The question for this entry: which of 12 crystals that contain zirconium has a Fermi velocity of 7.372 ×10⁵ m/s, within 0.100 ×10⁵ m/s? We calculate the Fermi velocity with PW91 in GPAW 26.7.0, one candidate at a time. The crystal structures were relaxed beforehand with PBEsol, not with the method used for these values.

Each candidate's mean atomic mass is known in advance and given below.

| candidate | mean atomic mass (u) |
|---|---|
| ZrMoN2 (P4/mmm) | 54 |
| ZrHf (WC type) | 135 |
| ZrCu (CsCl type) | 77 |
| ZrTiN2 (P4/mmm) | 42 |
| ZrAg (P4/nmm) | 100 |
| ZrCu (P4/nmm) | 77 |
| ZrRuN2 (P4/mmm) | 55 |
| ZrS (P4/nmm) | 62 |
| ZrC (rock salt) | 52 |
| ZrCrN2 (P4/mmm) | 43 |
| ZrMoN2 (P-3m1) | 54 |
| ZrWC2 (P-6m2) | 75 |

For crystals that contain zirconium, earlier results show a Fermi velocity that is mostly lower where the mean atomic mass is higher. We let this guide which candidate to try.

We begin with ZrC and obtain 5.632 ×10⁵ m/s.

That is too low, so next we take a crystal with a lower mean atomic mass: ZrTiN2, whose mean atomic mass is 42 u. It gives 7.378 ×10⁵ m/s.

This is within the tolerance, so the search ends with this crystal after two runs.